The target is a transverse speed of sound of 3.6 km/s with a tolerance of 0.1 km/s, among 13 crystals that contain zinc. Calculations use LDA in SIESTA 5.4.2, one candidate at a time.

Earlier calculations give the volume per atom of each candidate:

```
candidate          structure  volume per atom (Å³)
ZnCd2F6                P-3m1                11.643
TiZn3             Cu3Au type                13.512
Zn2TeSe                  R3m                24.974
Mg3ZnO4                 Cmmm                 9.198
ZnAlCdAgS4               I-4                20.846
KZnF3       cubic perovskite                12.627
Zn2AsBr                 P3m1                24.140
MgZn2SeS2              I-4m2                20.727
TiZn2            cubic Laves                13.924
ZnCd3Se4                  Cm                26.063
ZnCdRh4O8              F-43m                11.220
YZn                     R-3m                22.872
ZnO                rock salt                 9.379
```

The choice follows a trend from earlier results for crystals that contain zinc: where the volume per atom is larger, the transverse speed of sound is mostly lower.

The first calculation, for YZn, gives a transverse speed of sound of 1.9 km/s. This is too low, so the next candidate has a smaller volume per atom: ZnCd2F6, at 11.643 Å³. It gives 2.1 km/s. Since the value falls short of the target, we pick Mg3ZnO4, with a smaller volume per atom of 9.198 Å³. Its result is 5.1 km/s. A straight line through the last two results puts the target at a volume per atom of about 10.421 Å³. Of the remaining candidates, ZnCdRh4O8 comes nearest (11.220 Å³) and gives 2.5 km/s. By a linear estimate, the target corresponds to a volume per atom of about 10.365 Å³. The next candidate is ZnO, nearest at 9.379 Å³, which gives 3.6 km/s. This crystal is the one that was looked for, so the search ends after five runs.